# Screening crystals of four elements for a wanted value of the minimum direct gap

Out of 12 crystals of four elements we seek one whose minimum direct gap is 3.8 eV to within 0.2 eV, computing the minimum direct gap for one candidate at a time with r2SCANh in VASP 6.6.1. Before these calculations, the crystal structures had been relaxed with PBE. The table gives the known mean atomic mass of all candidates.

```
candidate   structure  mean atomic mass (u)
CaMgAsBr         Pmm2                  54.8
Rb2SrSnBr6     P2_1/c                  85.7
Sc2HfSiO7          Cm                  37.1
KHfAsCl2        P-6m2                  72.7
Sc2AlInO6          R3                  32.8
Cs2SnI5Cl        I4mm                 117.2
ZrHf2GeO8        Amm2                  54.1
MgCd2Se2S       P-3m1                  73.2
Sr2TiSnO6        I4/m                  43.8
LuYAl2O6        P-3m1                  41.4
La2LuScO6          Pm                  59.4
ScTaPb2O6        Pmm2                  73.6
```

The choice of candidates is guided by a trend seen in earlier results for crystals of four elements: where the mean atomic mass is higher, the minimum direct gap is mostly smaller.

We start with Sc2HfSiO7. Its minimum direct gap comes out as 6.1 eV.

Because the last result exceeds the target, KHfAsCl2 is taken next for its higher mean atomic mass of 72.7 u. Its result is 1.6 eV.

Joining the last two results by a straight line gives a mean atomic mass of roughly 55.3 u for the target. The nearest candidate left is CaMgAsBr (54.8 u), and it gives 2.2 eV.

The value is too low. We move to a lower mean atomic mass and take Sr2TiSnO6 (43.8 u), which gives 4.2 eV.

Since the value is too high, the next crystal should have a higher mean atomic mass. The choice is ZrHf2GeO8, at 54.1 u, and it yields 3.8 eV.

The deviation is within the tolerance. The crystal sought has therefore been found after five runs.